Search among 9 crystals that contain phosphorus for a minimum direct gap of 1.96 eV, within 0.10 eV. Each minimum direct gap is calculated separately, with rSCAN in GPAW. Structures: relaxed first with PBEsol, a separate method. Candidates and their known mean atomic mass:

| candidate | structure | mean atomic mass (u) |
|---|---|---|
| Al2InAsP2 | I-4m2 | 51 |
| GaIn5As3P3 | Cm | 80 |
| GaAlP2 | P3m1 | 40 |
| AlGa3AsP3 | P3m1 | 50 |
| GaInP2 | P-4m2 | 62 |
| AlP | zinc blende | 29 |
| BP | zinc blende | 21 |
| Ga2AsP | P-4m2 | 61 |
| AlGa2PN2 | I-4m2 | 38 |

In crystals that contain phosphorus, the minimum direct gap is mostly smaller where the mean atomic mass is higher. Earlier results show this, and we use it to choose.

GaIn5As3P3 is calculated first. It gives 0.61 eV.

The last result is too low. So a crystal with a lower mean atomic mass is next: Ga2AsP, with 61 u. It gives 1.61 eV.

Linear estimate from the last two results: a mean atomic mass of about 54 u. The nearest remaining candidate is Al2InAsP2 (51 u). Result: 2.11 eV.

The search ends without a match. The results so far and the search rule place the wanted mean atomic mass between 51 u and 61 u. No untried candidate has a mean atomic mass in that range. The closest result was that of Al2InAsP2, at 2.11 eV.